The runs below seek the biaxial strain in the (0001) plane at which Zn5TeC2 (P-62m) has a mean nearest-neighbour distance of 2.095 Å, within 0.001 Å. All of them were carried out with MACE-MPA-0+D3(BJ) in MACE. Because runs are possible only at -3, -2, -1 and 0 %, any setting outside this list lies beyond what the data set can address.

Starting at 0 %, the value obtained is 2.101 Å.

The value so far was too high, and since stretching a crystal usually moves its atoms apart, the search moved to -1 %, which gave 2.095 Å.

With this the search was complete, since the result is within the tolerance.